Finding a crystal with the right electron affinity among films with (11-20) faces

Here there are 12 films with (11-20) faces, and the goal is the one whose electron affinity comes to 3.49 eV, within 0.04 eV. Each candidate is calculated separately with PW91, using GPAW. The geometries used here come from an earlier relaxation with PBE. Here is the band gap for each candidate, taken from earlier calculations:

| candidate | crystal structure | film | band gap (eV) |
|---|---|---|---|
| CaGa2As2(11-20) | R-3m | 8.1 Å | 0.25 |
| MnCdSe2(11-20) | R3m | 8.6 Å | 0.47 |
| MgZn3Se2S2(11-20) | P3m1 | 8.0 Å | 2.32 |
| MgZnSe2(11-20) | P3m1 | 4.1 Å | 3.06 |
| Mg2SeS(11-20) | P3m1 | 8.3 Å | 3.07 |
| K4ZnP2(11-20) | R-3m | 14.2 Å | 0.46 |
| MgZnTe2(11-20) | P3m1 | 6.7 Å | 2.30 |
| Cd2Si2SbAs3(11-20) | – | 8 Å, Sb at the surface | 0.24 |
| Al2Ga3Sb5(11-20) | – | 9 Å, Sb at the surface | 0.78 |
| Al4Ga6Sb5As5(11-20) | – | 9 Å, As at the surface | 0.77 |
| SiSn(11-20) | R-3m | 6.4 Å, H-capped | 1.26 |
| AlInCu2O4(11-20) | P-3m1 | 7.8 Å | 0.28 |

Among earlier results for films with (11-20) faces, those with a larger band gap mostly have a smaller electron affinity, so that is what guides the choice here.

The first calculation is for K4ZnP2(11-20), and the result is 2.34 eV. Since that is too low, CaGa2As2(11-20), with a smaller band gap of 0.25 eV, is next. Result: 3.53 eV. So the search stops here, since this crystal is the one we were after, found after two runs.